### Looking for a crystal with a chosen mean nearest-neighbour distance among crystals that contain silicon

Among 11 crystals that contain silicon, I searched for the one whose mean nearest-neighbour distance is 2.007 Å, with a tolerance of 0.030 Å. I calculated the mean nearest-neighbour distance for each candidate in turn using PBE in Quantum ESPRESSO.

Since the mean atomic mass was already available for all candidates, I collected it in this table.

| candidate | mean atomic mass (u) |
|---|---|
| Ni2Pd4SiGe2 (Pm) | 79.60 |
| Zr6AlSiC4 (P-6m2) | 54.20 |
| Pd4SiGe3 (Pm) | 83.96 |
| Ni2Pd2Si3Ge (Pm) | 60.89 |
| SiSnC2 (P3m1) | 42.70 |
| Hf4Co4Si7 (I4/mmm) | 76.42 |
| ZrHfSiGeO8 (I-4m2) | 41.54 |
| InNi4Si (P-6m2) | 62.95 |
| Li2MgSi2O6 (R-3) | 17.30 |
| Co3NiSi8 (Pmmm) | 38.35 |
| Ni2SiGe (Pmc2_1) | 54.53 |

Among crystals that contain silicon, a higher mean atomic mass mostly goes with a larger mean nearest-neighbour distance, according to earlier results. This helped me decide which candidate to try.

1. My first calculation was for ZrHfSiGeO8, with a result of 1.775 Å.
2. To bring the result up, I went to Ni2SiGe, which has a higher mean atomic mass (54.53 u). Its result was 2.318 Å.
3. A straight line through the last two results puts the target at a mean atomic mass of about 47.09 u. Of the candidates left, SiSnC2 (42.70 u) comes nearest, and it gave 1.987 Å.

That meets the target of 2.007 Å within the tolerance, so this is the crystal I wanted, found after three runs.